At what pressure does the band gap of SrSnO3 (cubic perovskite) reach 1.315 eV, within 0.060 eV? We answer this with PBEsol calculations in Quantum ESPRESSO. Only 0, 4, 8 and 16 GPa can be used as settings for the runs.

Starting at 8 GPa, we obtain 1.963 eV. Too high, but a single run gives no direction, so we added a run at 16 GPa. It gives 2.493 eV.

Linearly, the target should lie near -1.8 GPa. The closest setting available is 0 GPa, and it gives 1.352 eV. This is close enough to 1.315 eV, and the search ends after three runs.

For reference, the table below gives every run in the order it was made.

```
pressure (GPa)	band gap (eV)
8	1.963
16	2.493
0	1.352
```